Finding the biaxial strain in the (111) plane that gives InTe (rock salt) the wanted Fermi velocity

Here's the question: at which biaxial strain in the (111) plane does the Fermi velocity of InTe (rock salt) reach 9.95 ×10⁵ m/s, to within 0.01 ×10⁵ m/s? We answer it with vdW-DF-C09 calculations in SIESTA. Here the choice is fixed in advance: a run is possible at -3, -2, -1 and 0 % and at no other setting.

Starting with 0 %, the result is 9.80 ×10⁵ m/s.

Look at where we started: an end of the range, and the value was already too low. Only one direction is left, so we go to -1 %, which gives 9.95 ×10⁵ m/s.

That is within the tolerance, so we stop.